### Screening crystals of space group R-3c that contain oxygen for a given maximum lasting d-shell moment

The aim is to find, among 13 crystals of space group R-3c that contain oxygen, one whose maximum lasting d-shell moment equals 3.83 μB within 0.20 μB. Candidates are calculated one at a time with PBEsol+DMFT, using w2dynamics 1.1.5 on the bands of Quantum ESPRESSO 7.5. The calculations start from structures previously relaxed with r2SCAN. The DMFT results are for the paramagnetic state at 600 K.

Values of maximum instantaneous d-shell moment for all candidates, known from earlier calculations, are collected in the table below.

<table>
<tr><th>candidate</th><th>max. instantaneous moment of a d shell (μB)</th></tr>
<tr><td>LaMnO3</td><td>3.990</td></tr>
<tr><td>CaNbO3</td><td>1.496</td></tr>
<tr><td>SrNbO3</td><td>1.495</td></tr>
<tr><td>Ti2O3</td><td>1.330</td></tr>
<tr><td>LaCuO3</td><td>0.941</td></tr>
<tr><td>LaFeO3</td><td>4.671</td></tr>
<tr><td>Mo2O3</td><td>1.626</td></tr>
<tr><td>LaNiO3</td><td>1.345</td></tr>
<tr><td>ScNiO3</td><td>1.366</td></tr>
<tr><td>TiBiO3</td><td>1.281</td></tr>
<tr><td>V2O3</td><td>2.062</td></tr>
<tr><td>Fe2O3</td><td>4.740</td></tr>
<tr><td>NiBiO3</td><td>1.373</td></tr>
</table>

Among crystals of space group R-3c that contain oxygen, a larger maximum instantaneous d-shell moment mostly goes with a larger maximum lasting d-shell moment, according to earlier results. The search uses this trend.

For CaNbO3, the first candidate, the maximum lasting d-shell moment comes out as 0.22 μB. Being below the target, the result calls for a larger maximum instantaneous d-shell moment. The next candidate, LaMnO3 at 3.990 μB, gives 3.85 μB. The search is thus complete after two runs, with this crystal as the result.